The minimum optical phonon frequency across crystals of space group I-4m2 and the search for a target value

Using PET-OMat-S in UPET, we calculate the minimum optical phonon frequency of 14 crystals of space group I-4m2 one by one until a value of 128.61 cm⁻¹, within 6.00 cm⁻¹, is found.

As a starting point, the table below gives the bulk modulus of each candidate, taken from earlier calculations.

| candidate | bulk modulus (GPa) |
|---|---|
| GaCu4AsO8 | 81.2 |
| CaCoNiSn2 | 66.3 |
| MgCd4Te5 | 34.4 |
| Zn5Te2S3 | 56.1 |
| ErSbO4 | 141.1 |
| NbCoNiSi2 | 192.7 |
| Ga2TlSb3 | 37.7 |
| Hg5TeSe4 | 38.8 |
| Ti4CS | 122.9 |
| ScAl2N3 | 168.1 |
| Al5Sb3As2 | 55.0 |
| InB2AsP2 | 104.0 |
| Al2InAs2N | 80.2 |
| ZrSi2C3 | 175.6 |

Earlier results for crystals of space group I-4m2 show that those with a higher bulk modulus mostly have a higher minimum optical phonon frequency. This tendency guides the choice among the candidates.

The first candidate is Al2InAs2N, with a minimum optical phonon frequency of 56.84 cm⁻¹.

This is too low, so a crystal with a higher bulk modulus comes next: ErSbO4, whose bulk modulus is 141.1 GPa. It gives 130.07 cm⁻¹.

With this result, the crystal sought has been found, after two runs in total.